From 14 crystals that contain nitrogen, a crystal with a density of 4.6 g/cm³, within 0.3 g/cm³, is to be found. Candidates are calculated singly with SevenNet-0 in SevenNet.

The following table gives the mean atomic mass of each candidate, known in advance.

```
candidate      structure  mean atomic mass (u)
ZrHf2CN              R3m                  94.8
Fe2N               P-31m                  41.9
AlGa5N6             P3m1                  38.3
HfTiN2              R-3m                  63.6
GaBN2               P3m1                  27.1
Al2GaInN4           P3m1                  36.8
La2C2BrN4Cl          P-1                  47.3
Hf2Ti2NbN5           R3m                  61.6
BN           zinc blende                  12.4
Li2Mg2PN             R3m                  17.9
GaAlN2                Cm                  31.2
NaN3                R-3m                  16.3
SiC2N4             Pn-3m                  15.4
ScAlIn2N4           P3m1                  44.7
```

The choice is guided by a trend seen in earlier results for crystals that contain nitrogen: the mean atomic mass and the density mostly rise together. ScAlIn2N4 is calculated first, giving 5.2 g/cm³. Since the value is too high, Fe2N is calculated next for its lower mean atomic mass of 41.9 u. The result is 7.4 g/cm³. The result for Fe2N moved away from the target, against the rule of thumb, so the mean atomic mass is not all that counts. The search is continued. Since the value is too high, Li2Mg2PN is calculated next for its lower mean atomic mass of 17.9 u. The result is 2.1 g/cm³. The linear estimate based on the last two results is a mean atomic mass of 29.2 u. GaAlN2, with 31.2 u, is the closest candidate left, and 4.6 g/cm³ is obtained. With four runs made in total, this crystal is identified as the one sought.